**Screening of crystals that contain calcium for a target longitudinal speed of sound**

Sought: which of 14 crystals that contain calcium has a longitudinal speed of sound of 6.0 km/s, within 0.1 km/s. The longitudinal speed of sound is calculated with r2SCAN in the unnamed code, one candidate at a time.

The mean atomic mass of each candidate is already known and is listed below.

```
candidate              mean atomic mass (u)
BaCaW2O8 (I-4)                         56.1
CaMgGaAgSe4 (I-4)                      69.7
CaCuO2 (P4/mmm)                        33.9
BaCaSn2O6 (P4/mmm)                     51.1
CaCoNiSn2 (I-4m2)                      79.0
Ca6SiBiN2 (Fm-3m)                      50.6
Ca3SiN (Pm-3m)                         32.5
Ca2AlAgTe4 (I-42m)                     90.7
CaPd (CsCl type)                       73.2
CaMgHf2P4 (P4/mmm)                     68.2
CaMgGe (half-Heusler)                  45.7
CaLa2MnO6 (R-3)                        46.9
Ca2TiSnO6 (Pmm2)                       34.3
Ca2Mg4Te3S3 (C2/m)                     54.7
```

Earlier results for crystals that contain calcium show that those with a higher mean atomic mass mostly have a lower longitudinal speed of sound. This was used to guide the choice.

For Ca2AlAgTe4, taken first, the longitudinal speed of sound is 3.1 km/s. The value lies below the target. A lower mean atomic mass is therefore sought, and Ca6SiBiN2, at 50.6 u, gives 5.8 km/s. Linear estimate: a mean atomic mass of about 47.6 u. Nearest remaining candidate: CaLa2MnO6, at 46.9 u. Result: 6.0 km/s. The target of 6.0 km/s is met by this crystal. The search is complete after three runs.